Finding the uniaxial strain along x at which Hf (hcp) reaches the wanted volume per atom

I wanted to find the uniaxial strain along x at which Hf (hcp) has a volume per atom of 22.22 Å³ (tolerance 0.04 Å³), so I ran the unnamed code with PBE at several settings. Runs are possible only at -3, -2.5, -2, -1.5, -1, -0.5, 0, +0.5, +1, +1.5, +2, +2.5 and +3 %.

At 0 %, the first result was 22.55 Å³. The last result was too high, and since stretching a crystal usually gives it more volume, −3 % was the sensible next setting. That run gave 21.87 Å³. A linear estimate from the two latest runs gives about −1.46 %. The nearest available setting is −1.5 %, and there the result was 22.21 Å³. This meets the target of 22.22 Å³ within the tolerance, and I ended the search after three runs.